The task is to find, among 11 crystals of three elements, one with a bulk modulus of 40.5 GPa ± 5.0 GPa. The candidates are calculated one after another with GAM in VASP 6.6.1. For each candidate, the table lists the formation energy obtained in earlier calculations.

```
candidate  structure  formation energy (eV/atom)
Mg6Se5S         C2/m                      −0.728
SrCa2S3        P-3m1                      −1.820
NiPt2Sn       P4/mmm                      −0.481
SrCa2Te3       P-3m1                      −1.278
SrIrAs      P6_3/mmc                      −0.332
SrCa2Se3       P-3m1                      −1.637
AgPN2          I-42d                       0.050
TaAl3Ni2      P4/mmm                      −0.530
Mg4Se3S        P-43m                      −0.871
Al2NiRh      Heusler                      −0.811
NbAl3Ni2      P4/mmm                      −0.565
```

For crystals of three elements, earlier results indicate that a higher formation energy mostly goes with a higher bulk modulus. The search uses this relation.

The calculation for SrCa2Te3, the first candidate, gives a bulk modulus of 31.4 GPa. The value is too low. Moving to a higher formation energy, we calculate Mg4Se3S, whose formation energy is −0.871 eV/atom, and obtain 44.5 GPa. With a result this close to 40.5 GPa, this crystal is the one looked for, and the search is complete.